For 10 crystals that contain antimony, the question is which one has a maximum zone-centre phonon frequency without LO shift of 355.3 cm⁻¹ within 9.0 cm⁻¹. Runs use MACE-MPA-0 with MACE 0.3.16, one crystal at a time. Known mean nearest-neighbour distance of the candidates, from earlier calculations:

| candidate | structure | mean nearest-neighbour distance (Å) |
|---|---|---|
| NaCdSb | Pnma | 3.015 |
| Sr2Sb2S3O2 | C2/m | 2.350 |
| AlSb2AsP2 | I-4m2 | 2.553 |
| Ge2BiSb3S8 | C222 | 2.707 |
| Ga2In3Sb5 | R3m | 2.759 |
| AlIn2TlSbAs3 | Cm | 2.623 |
| Cr2AlSbSe6 | R3 | 2.581 |
| Al5Sb2P3 | R3m | 2.455 |
| Ga5SbP4 | Imm2 | 2.409 |
| TiAlIn2SbAs3 | Cm | 2.576 |

Within crystals that contain antimony, earlier data link a larger mean nearest-neighbour distance with a lower maximum zone-centre phonon frequency without LO shift in most cases. This guides the choice, and the rule is not applied beyond crystals that contain antimony.

Starting with Ge2BiSb3S8, the calculated maximum zone-centre phonon frequency without LO shift is 262.8 cm⁻¹. Below target, so a smaller mean nearest-neighbour distance is needed. TiAlIn2SbAs3, at 2.576 Å, gives 302.4 cm⁻¹. Linear estimate: a mean nearest-neighbour distance of about 2.401 Å. The nearest remaining candidate, Ga5SbP4 (2.409 Å), gives 352.7 cm⁻¹. With this result the crystal meets the target of 355.3 cm⁻¹, after three runs in all.